On the share of Te replaced by Se needed for a given lattice parameter a in Bi2Te3 (R-3m)

For Bi2Te3 (R-3m), the aim is a lattice parameter a of 7.7652 Å, within 0.0200 Å, and the share of Te replaced by Se needed for it is sought through calculations with rVV10 in the unnamed code. Runs could be performed at 0, 33.3, 66.7, 83.3 and 100 % and at no other settings.

The search begins at 83.3 %, which gives 7.3931 Å. A second run at 66.7 % is needed, because the value is too low and one run does not reveal which way to move. It gives 7.4517 Å. The last step went the right way but not far enough, so the next run is at 0 %, further on. It gives 7.7771 Å. That result is within the tolerance, and no further runs were needed.